Progress on finding a wanted mean nearest-neighbour distance among crystals that contain gallium

We search 15 crystals that contain gallium for one with a mean nearest-neighbour distance of 2.488 Å, within 0.040 Å, and calculate the mean nearest-neighbour distance with PBE in SIESTA 5.4.2 for one candidate at a time. The table below lists the mean atomic mass of each candidate, which is already known.

```json
[
  {"candidate": "GaSb", "structure": "Immm", "mean atomic mass (u)": 95.7},
  {"candidate": "AlGa2SbN2", "structure": "P3m1", "mean atomic mass (u)": 52.7},
  {"candidate": "AlGaIn2Sb4", "structure": "P3m1", "mean atomic mass (u)": 101.7},
  {"candidate": "ScGaIn2N4", "structure": "P-42m", "mean atomic mass (u)": 50.0},
  {"candidate": "YAlGaN3", "structure": "Cm", "mean atomic mass (u)": 37.9},
  {"candidate": "Al2GaIn2N5", "structure": "C2", "mean atomic mass (u)": 42.3},
  {"candidate": "YGaN2", "structure": "I4_1/amd", "mean atomic mass (u)": 46.7},
  {"candidate": "BaGaAg2", "structure": "R-3m", "mean atomic mass (u)": 105.7},
  {"candidate": "GaBi", "structure": "NiAs type", "mean atomic mass (u)": 139.4},
  {"candidate": "AlGaAsP3", "structure": "P3m1", "mean atomic mass (u)": 44.1},
  {"candidate": "GaInAsP", "structure": "I2_12_12_1", "mean atomic mass (u)": 72.6},
  {"candidate": "GaInBAs3", "structure": "P3m1", "mean atomic mass (u)": 70.0},
  {"candidate": "Sc2AlGaO6", "structure": "P-6m2", "mean atomic mass (u)": 28.3},
  {"candidate": "GaP", "structure": "R-3m", "mean atomic mass (u)": 50.3},
  {"candidate": "Ga2PCl", "structure": "Pmn2_1", "mean atomic mass (u)": 51.5}
]
```

The search relies on earlier results for crystals that contain gallium, in which a higher mean atomic mass mostly comes with a larger mean nearest-neighbour distance. We start with AlGa2SbN2, which gives 2.084 Å. The result is too low, so we move to a crystal with a higher mean atomic mass: GaSb, with 95.7 u. It gives 2.905 Å. A linear estimate from the last two results suggests a mean atomic mass of roughly 73.9 u. The closest remaining candidate is GaInAsP, with 72.6 u, whose calculation yielded 2.492 Å. This crystal is the one the search looks for, so it ends here.